**Crystals of three elements: selection by mean nearest-neighbour distance**

Which of 13 crystals of three elements has a mean nearest-neighbour distance of 2.638 Å, within 0.040 Å? To answer this, the mean nearest-neighbour distance is computed with WC, using SIESTA 5.4.2, for one candidate at a time.

The following table gives the known mean atomic mass of every candidate.

```
candidate	mean atomic mass (u)
NaTi2O4 (Pnma)	26
CuAuI2 (P3m1)	129
InAgAu2 (Pmm2)	154
W3MoO12 (Pmm2)	52
Pb3Te2S (P-3m1)	151
Y2GaN3 (I4/mmm)	48
ZnHg3Se4 (P3m1)	123
Nb3V3Sn2 (R32)	84
TiCuO2 (R-3m)	36
ZnNiB (Pmn2_1)	45
BaCaO4 (Cmmm)	40
AlCu2Ru (F-43m)	64
LaOs3Si2 (P6/mmm)	128
```

For crystals of three elements, earlier results show a general trend: where the mean atomic mass is higher, the mean nearest-neighbour distance is mostly larger. This trend guides the choice.

For the first candidate, TiCuO2, the calculated mean nearest-neighbour distance is 1.910 Å. Because the last result is too low, the search moves to a crystal with a higher mean atomic mass, namely ZnHg3Se4 (123 u). The result is 2.593 Å. A linear estimate from the last two results suggests a mean atomic mass of roughly 129 u. The closest remaining candidate is CuAuI2 (129 u), which yields 2.652 Å. This crystal meets the target of 2.638 Å within the tolerance, and the search ends after three runs.